We want a crystal with a Fermi velocity of 2.53 ×10⁵ m/s, within 0.20 ×10⁵ m/s, from a list of 11 crystals that contain tungsten. Method: LDA (VWN), program: FLEUR, one candidate per run. Structures come from an earlier relaxation with PBE. We already have the mean atomic mass for all candidates, listed here:

```json
[
  {"candidate": "WGe2 (I4/mmm)", "mean atomic mass (u)": 109.7},
  {"candidate": "TiW (CsCl type)", "mean atomic mass (u)": 115.9},
  {"candidate": "WN (NiAs type)", "mean atomic mass (u)": 98.9},
  {"candidate": "WMo (Cmmm)", "mean atomic mass (u)": 139.9},
  {"candidate": "WMoSiN (Pmm2)", "mean atomic mass (u)": 80.5},
  {"candidate": "TiAlWMo (F-43m)", "mean atomic mass (u)": 88.7},
  {"candidate": "NbWSiC (P4/mmm)", "mean atomic mass (u)": 79.2},
  {"candidate": "NbWCN (R3m)", "mean atomic mass (u)": 75.7},
  {"candidate": "TaW2 (P-3m1)", "mean atomic mass (u)": 182.9},
  {"candidate": "NbW (CsCl type)", "mean atomic mass (u)": 138.4},
  {"candidate": "AlWN2 (P3m1)", "mean atomic mass (u)": 59.7}
]
```

In earlier results for crystals that contain tungsten, those with a higher mean atomic mass mostly showed a higher Fermi velocity. So we lean on the mean atomic mass when choosing. Starting with NbWSiC: 5.34 ×10⁵ m/s. Too high, so we chose AlWN2, with a lower mean atomic mass of 59.7 u. It gives 2.42 ×10⁵ m/s. That settles it: this is the crystal we were looking for.